For MoSiGe (I4mm), we search for the thickness of a film with (110) faces that gives a surface energy of 1.888 J/m² within 0.004 J/m². The calculations use PBE in Quantum ESPRESSO. Calculations are possible at 4.6, 6.9, 9.3 and 11.6 Å and at no intermediate or further settings.

The search begins at 6.9 Å, where the result is 1.880 J/m².
This lies below the target, and a single run does not show which way to go, so we make a second run at 4.6 Å, which gives 1.819 J/m².
This moves away from the target, so the next run lies on the other side, at 9.3 Å. It gives 1.890 J/m².
The result meets the target within the tolerance, and the search stops after three runs.

The table below lists every run described above in the order in which it was made.

```
thickness (Å)  surface energy (J/m²)
6.9                            1.880
4.6                            1.819
9.3                            1.890
```